## A search for isotopically pure lattice thermal conductivity at 300 K among crystals that contain aluminium

This search uses PET-MAD-S 1.6 in UPET to calculate the isotopically pure lattice thermal conductivity at 300 K of 12 crystals that contain aluminium, one at a time, until one comes to 24 W/(m K) within 2 W/(m K). For every candidate, earlier calculations provide the transverse speed of sound, listed below.

```
candidate	structure	transverse speed of sound (km/s)
Al2GaSb2P	Cm	2.843
Al2GaIn2Sb5	R3m	2.153
Al2GaSb2As	Cm	2.657
Al5Sb2As3	Imm2	2.962
Al3InAs4	P-43m	2.879
Al3P2N	Imm2	5.032
Al2InAsP2	P3m1	3.161
AlP	zinc blende	4.514
AlIn2AsP2	P3m1	2.697
Al2GaP3	P3m1	4.039
AlGa4As2P3	R3m	3.243
Al2Ga2InN5	Imm2	4.373
```

Earlier results for crystals that contain aluminium show that those with a higher transverse speed of sound mostly have a higher isotopically pure lattice thermal conductivity at 300 K, which helps guide the choice.

The search opens with Al2GaP3, and the result is 51 W/(m K). Above target. Next is AlGa4As2P3, chosen for its lower transverse speed of sound (3.243 km/s), and it gives 29 W/(m K). Using a linear estimate, a transverse speed of sound of about 3.062 km/s should hit the target. The best match left is Al2InAsP2, with 3.161 km/s, and its result is 25 W/(m K). This is the crystal we were looking for, found after three runs.